The mean nearest-neighbour distance of Mg3ZnTe4 (P-43m) as a function of biaxial strain in the (111) plane: work so far

Using PET-OMat-S+D3(BJ) in UPET, we search for the biaxial strain in the (111) plane that brings the mean nearest-neighbour distance of Mg3ZnTe4 (P-43m) to 2.684 Å, accepting any result within 0.002 Å. The setup allows runs at -2, -1, 0, +1 and +2 % only, and nothing in between.

The first run, at 0 %, gives 2.704 Å. Our current value was too high. Physics helps here: stretching a crystal usually moves its atoms apart. That fixes the side of the next setting, -1 %, and the run there gave 2.693 Å.

Drawing a straight line through the last two results puts the target at roughly -1.8 %. The next run was therefore at -2 %, the nearest available setting, and gives 2.683 Å. The value is within the tolerance, and we stopped the search at this point, after three runs in total.

The table below lists all runs described above, in the order in which they were made.

```json
[
  {"strain (%)": 0, "mean nearest-neighbour distance (Å)": 2.704},
  {"strain (%)": -1, "mean nearest-neighbour distance (Å)": 2.693},
  {"strain (%)": -2, "mean nearest-neighbour distance (Å)": 2.683}
]
```